This brief searches 10 crystals that contain zinc for one whose effective electron mass is 0.6 mₑ, to within 0.1 mₑ. Each candidate is calculated in turn with PBEsol, using VASP.

The table lists the band gap of each candidate, taken from earlier calculations.

```
candidate            band gap (eV)
MgZn4CdS6 (C2)                1.99
Zn6TeSe3S2 (Cm)               1.06
Zn5TeSe2S2 (I-4m2)            1.09
MgZn3Te4 (Pm)                 1.26
Cs6ZnCdCl10 (I-42m)           3.84
MgHfZnSnO6 (R3)               3.07
ZnF2 (P6_222)                 4.14
Li4ZnCdCl8 (F-43m)            3.86
MgZn3SeS3 (R3m)               1.58
Zn3HgTe4 (P6_3mc)             0.66
```

Among crystals that contain zinc, a larger band gap mostly goes with a larger effective electron mass, according to earlier results. The search uses this to choose the next candidate.

Calculating Li4ZnCdCl8 first gives an effective electron mass of 0.4 mₑ. Since the value is too low, we turn to ZnF2, with a larger band gap of 4.14 eV. The result is 0.6 mₑ. That matches the target of 0.6 mₑ, so this is the crystal that was sought.